# Which of the crystals of three elements has the wanted formation energy

I am looking for a crystal among 14 crystals of three elements whose formation energy is −2.3355 eV/atom, within 0.1000 eV/atom. Each candidate is calculated in turn with LDA in SIESTA 5.4.2.

The following table gives the known mean atomic mass for every candidate.

```
candidate  structure  mean atomic mass (u)
Ni2Ir4Ge3       Amm2                   123
BaMg3O4        Pm-3m                    34
Ag3Au2Pd3       P4mm                   130
ZrTaC2          C2/m                    74
Mn2FeSb        F-43m                    72
BaNa2S2        P-3m1                    49
ZrHfO4      I4_1/amd                    56
Zn3SeC          Pmmm                    57
Zn5Te4Se         R3m                    92
TaSbSe4           Cm                   103
YScN2         P4/mmm                    40
SbHF2         P4/mmm                    40
AlIn3As4          Pm                    84
In4As3P          R3m                    89
```

For crystals of three elements, earlier results suggest that a higher mean atomic mass mostly goes with a higher formation energy, and the choice of candidates follows this.

First candidate: BaNa2S2, with a formation energy of −1.7411 eV/atom.

Since the value is too high, a lower mean atomic mass is needed. BaMg3O4 has 34 u and gives −2.4320 eV/atom.

That matches the target of −2.3355 eV/atom, and the search stops after two runs.